### Surface energy across films that contain tin: a screening study

Among 10 films that contain tin, the search is for one with a surface energy of 0.85 J/m² within 0.05 J/m², using PBE calculations in the unnamed code, one candidate at a time. Listed below is the mean nearest-neighbour distance of every candidate, as obtained in earlier calculations.

| candidate | crystal structure | film | mean nearest-neighbour distance (Å) |
|---|---|---|---|
| Sn4As3(10-11) | R-3m | 3.6 Å | 2.6968 |
| Ge2SnPb3C2(11-20) | P3m1 | 4.1 Å | 2.3658 |
| Ba4CdHgSn2(10-10) | R-3m | 5.2 Å | 3.4281 |
| SiGeSn3C3(11-20) | R3m | 3.6 Å | 1.9297 |
| Si6Ge2SnC3(010) | Cm | 16.2 Å | 2.0430 |
| LaNi2SiSn(100) | I4mm | 6.4 Å | 2.4410 |
| AuPdSn8(010) | C222 | 17.7 Å | 2.8194 |
| Si3Ge2Sn2C3(11-20) | R3m | 7.3 Å | 2.0457 |
| Mg2SnO4(100) | Pbam | 13.0 Å | 2.0163 |
| SiGeSnN4(010) | P2_1/m | 4.7 Å | 1.7788 |

For films that contain tin, earlier results point to a link: a larger mean nearest-neighbour distance usually comes with a lower surface energy. The search uses this as a guide.

The search opens with Mg2SnO4(100), which gives 1.52 J/m². This is too high, so a crystal with a larger mean nearest-neighbour distance is next: Sn4As3(10-11), with 2.6968 Å. It gives 0.48 J/m². Linear estimation from the last two results suggests a mean nearest-neighbour distance of about 2.4547 Å. With 2.4410 Å, LaNi2SiSn(100) is the nearest candidate left. It yields 1.21 J/m². Based on the results so far and the selection rule, the crystal sought should have a mean nearest-neighbour distance between 2.4410 Å and 2.6968 Å. None of the candidates not yet tried lies there, so the search closes after three runs without a match. The closest computed value belonged to LaNi2SiSn(100): 1.21 J/m².